Effect of share of Ta replaced by Mo on the mean nearest-neighbour distance of TaC (rock salt)

This section determines, by PET-MAD-S 1.6 calculations in UPET, the share of Ta replaced by Mo for which the mean nearest-neighbour distance of TaC (rock salt) is 2.206 Å, within 0.002 Å. No settings other than 0, 25, 50, 75 and 100 % are accessible to calculation.

The first run, at 75 %, gives 2.195 Å. The value lies below the target. To establish the direction, a second run is made at 100 %, with the result 2.185 Å.

A straight line through the last two runs reaches the target at about 47 %. The nearest available setting, 50 %, gives 2.205 Å. This result lies within the tolerance, and the search ended.